Goal: among 12 point defects in crystals that contain antimony, a crystal with a maximum gap near the Fermi level of 0.35 eV (within 0.04 eV). Each candidate was run singly with PBE in GPAW 26.7.0. Earlier calculations had given the change in volume per atom for every candidate. These values are listed below.

```
candidate,crystal structure,defect,change in volume (%)
AlGaSbAs,R3m,"Pb-doped, cell of 28 atoms",2.977
K3SbSe4,R3c,"Si-doped, cell of 32 atoms",-0.922
Al4SbAs2P,P3m1,"Ge-doped, cell of 32 atoms",0.709
Tl3SbTe3,R3m,16.7% Zn,4.148
Al4SbAsP2,P-42m,"Ge-doped, cell of 32 atoms",0.991
K3Au3Sb2,R-3m,"Se-doped, cell of 32 atoms",-1.018
Cs3Sb2Br9,P-3m1,25% Mg,-2.820
Al2SbP,P-4m2,"Te-doped, cell of 32 atoms",-0.309
Al5Sb2As3,C2,"Te-doped, cell of 30 atoms",0.296
NbFeSb,half-Heusler,"Zr-doped, cell of 24 atoms",1.057
Al2GaSb3,Imm2,"Sn-doped, cell of 30 atoms",0.090
AlInSbAs,R3m,"Pb-doped, cell of 28 atoms",1.530
```

Previous results for point defects in crystals that contain antimony had shown that the maximum gap near the Fermi level was mostly smaller where the change in volume per atom was larger. This was used to pick candidates.

1. A first calculation on Zr-doped NbFeSb gave a maximum gap near the Fermi level of 0.43 eV.
2. Since the value was too high, the next candidate needed a larger change in volume per atom. Pb-doped AlInSbAs, at 1.530 %, was run and gave 0.47 eV.
3. Against the rule of thumb, the value for Pb-doped AlInSbAs moved further from the target. So the change in volume per atom was not the only factor, and the search continued. Result too high. Moved to a larger change in volume per atom with Pb-doped AlGaSbAs (2.977 %): 0.37 eV.

The value fell within the tolerance, so the search ended with this crystal.